# The density of crystals that contain carbon and the search for a match

This search runs through 9 crystals that contain carbon, one calculation at a time, until one has a density of 13.52 g/cm³, within 0.30 g/cm³. All calculations use PET-OMAD-S in UPET. To guide the choice, the table below gives the mean atomic mass of each candidate, which is known in advance.

```
candidate           mean atomic mass (u)
Ca4CCl4 (I4/mmm)                      35
ZrHf2CN2 (Imm2)                       81
Cd3Sn3B2C2 (P-6m2)                    74
Nb6C5 (C2/m)                          56
Na2CO3 (P6_3/mmc)                     18
ZrSiC2 (Pm)                           36
MgSc2C2 (P-3m1)                       28
NbInC2 (P6_3mc)                       58
Hf3CN2 (P2/m)                         96
```

For crystals that contain carbon, earlier results suggest a useful rule: where the mean atomic mass is higher, the density is mostly higher too. This helps decide which candidate to try. The calculation for Nb6C5, the first candidate, gives 7.79 g/cm³. Too low, so we move to a higher mean atomic mass. The choice is Hf3CN2, whose mean atomic mass is 96 u, and its result is 13.67 g/cm³. With 13.67 g/cm³, Hf3CN2 meets the target of 13.52 g/cm³. The search took two runs.